The question is at which biaxial strain in the (001) plane the density of Sc2Si2O7 (C2/m) reaches 3.33 g/cm³, within 0.01 g/cm³. I answered it with PBE calculations in VASP. My runs are limited to -2, -1, 0, +1 and +2 %, with nothing in between.

First I tried 0 %. That gives 3.29 g/cm³. At this point the value is too low. Since stretching a crystal usually lowers its density, I moved to −1 %, which gave 3.33 g/cm³. That is within the tolerance, so I stopped there.